For MoSeS (R3m), the strain normal to the plane should reach -0.469 %, within 0.090 %. The biaxial strain in the (0001) plane needed is found with r2SCAN+D3(BJ) in VASP 6.6.1. Calculations are available only at -1.5, -0.75, +0.75 and +1.5 %.

A first run at -0.75 % yields 0.428 %.

The value so far is too high. Since a crystal that is stretched in a plane usually gets thinner across it, the next setting is +0.75 %, which gives -0.430 %.

The target is reached at +0.75 %, where the value is -0.430 %.